We searched for the share of S replaced by Se that gave ZnS (wurtzite) an electronic permittivity of 5.83, within 0.05. The calculations used r2SCAN in the unnamed code. Runs were possible only at 0, 16.7, 50, 83.3 and 100 %.

At 100 %, the first run gave 6.31. The first run had used the setting at one end of the range. Its result was too high. Only settings on one side were left. The next was 83.3 %. It gave 6.15. From the last two runs, a straight line gave about 50 %. We took 50 %, the closest available. It gave 5.85. This lay within the tolerance of the target, so we stopped.

For reference, every run is listed below in the order it was made.

| share replaced (%) | electronic relative permittivity |
|---|---|
| 100 | 6.31 |
| 83.3 | 6.15 |
| 50 | 5.85 |